At which biaxial strain in the (001) plane does the mean nearest-neighbour distance of Al2Ni (C2/m) come to 2.4449 Å, give or take 0.0020 Å? We answer this with PBEsol runs in VASP 6.6.1. The available settings are limited to -2.25, -1.5, -0.75 and 0 %, and the answer must be sought among these.

We started at 0 % and got 2.4781 Å. With the value too high and knowing that stretching a crystal usually moves its atoms apart, we step over to -1.5 %. That run gives 2.4551 Å. Drawing a straight line through the last two points puts the target near -2.17 %. So next is -2.25 %: 2.4439 Å. -2.25 % does it, with 2.4439 Å. That is three runs in total.